Which of the crystals of space group F-43m has the density I need

The question is which of 12 crystals of space group F-43m has a density of 6.0 g/cm³, within 0.3 g/cm³. I calculated candidates one at a time using AM05 in SIESTA.

Known mean atomic mass of the candidates:

| candidate | mean atomic mass (u) |
|---|---|
| LiAl5S8 | 28 |
| BaSrTiNbO6 | 46 |
| SiCO4 | 17 |
| Li2AuBi | 105 |
| Li2CuGe | 38 |
| CdHgS2 | 94 |
| ReTeS | 115 |
| TiTaRuW | 128 |
| ZnAl4CdO8 | 30 |
| ZrSiO4 | 31 |
| Cu8SeSO2 | 54 |
| AlMo4S8 | 51 |

Earlier results for crystals of space group F-43m show that those with a higher mean atomic mass mostly have a higher density. I used this to guide the choice. I started with Li2CuGe, which gives 4.8 g/cm³. Since the result is below the target, I picked AlMo4S8, with a higher mean atomic mass of 51 u. Its result is 4.9 g/cm³. Below the target, so I went to a higher mean atomic mass. Cu8SeSO2 (54 u) gives 5.5 g/cm³. That is too low, so next is a crystal with a higher mean atomic mass: CdHgS2, with 94 u. It gives 6.3 g/cm³. This crystal is the match, and the search is finished after four runs.